The question is which of 10 crystals of four elements reaches a bulk modulus of 150.9 GPa, give or take 4.0 GPa. Each candidate gets its own PBE calculation in SIESTA 5.4.2. Let's start from what we have: the formation energy of every candidate, known from earlier calculations.

| candidate | structure | formation energy (eV/atom) |
|---|---|---|
| NaZn2CuH6 | Fm-3m | 0.277 |
| CaLiAlAg | F-43m | −0.196 |
| Ba2NbAlO6 | Fm-3m | −3.026 |
| Li2AsPSe4 | P1 | −0.573 |
| KNbSO2 | P4mm | −2.150 |
| ScZnInO4 | R3m | −2.157 |
| LuYAu2Bi4 | P4mm | −0.455 |
| MgGeSbN | P3m1 | −0.173 |
| PdPtBiSb | P3m1 | −0.285 |
| NaLiNb2O4 | P-3m1 | −2.369 |

Here's a helpful pattern: among crystals of four elements, the formation energy and the bulk modulus tend to move in opposite directions. A higher formation energy mostly means a lower bulk modulus.

The first candidate is LuYAu2Bi4, which gives 64.2 GPa. This is too low. A crystal with a lower formation energy is next. This is NaLiNb2O4, with a formation energy of −2.369 eV/atom. It gives 144.8 GPa. Too low. Next is Ba2NbAlO6, whose formation energy is lower at −3.026 eV/atom, and it gives 158.7 GPa. So here's where we ended up after three runs. Going by the results and the rule we searched with, the crystal we want should have a formation energy between −3.026 eV/atom and −2.369 eV/atom. None of the candidates we haven't tried falls in that window, though. The closest we got was NaLiNb2O4, at 144.8 GPa.